### Search for the biaxial strain in the (001) plane that sets the minimum direct gap of SiGeO4 (Cc)

This section searches for the biaxial strain in the (001) plane that gives SiGeO4 (Cc) a minimum direct gap of 4.17 eV, with a tolerance of 0.01 eV. All runs use PBEsol, as implemented in Quantum ESPRESSO. Before these calculations, all structures had been relaxed with PBE. Calculations are available only at -1.6, -0.8, 0, +0.8 and +1.6 %.

A first calculation at 0 % gives 4.12 eV. The result is too low. With only one point the direction is unknown, so the next run is at +1.6 %, giving 4.08 eV. A linear estimate from the last two runs places the target near -2.00 %. The closest setting that can be run is -1.6 %, and it gives 4.16 eV. This run is within the tolerance, and the search concludes after three runs.